We seek the share of La replaced by Y at which LaSe (rock salt) attains a density of 6.498 g/cm³, within 0.030 g/cm³, using PBEsol calculations in VASP 6.6.1. Calculations are, however, available only at 0, 25, 50, 75 and 100 %, so the answer must be drawn from these settings alone.

A first calculation at 50 % produces 6.331 g/cm³.

The value falls short of the target. Since one run alone does not reveal the direction of change, a further calculation is performed at 25 %, yielding 6.483 g/cm³.

This agrees with the target of 6.498 g/cm³ to within the tolerance, and the search ends after two runs.